Our target is a lattice parameter c of 5.4867 Å for YScAlN3 (P2/c), within 0.0070 Å, and the setting to vary is the pressure. Each run is a PET-MAD-S 1.6+D3(BJ) calculation in UPET. Any answer has to come from a short list, since runs are available at 0, 5, 10 and 15 GPa and nowhere in between.

The first run, at 0 GPa, gives 5.5341 Å.
Because pressure usually shortens the lattice parameters, a value that is too high points towards 10 GPa. Running that setting yields 5.4389 Å.
On a straight line through the last two points, the target falls at about 5.0 GPa. The closest setting we can use is 5 GPa, and it yields 5.4837 Å.
This falls within the tolerance of the target, and the search ends after three runs.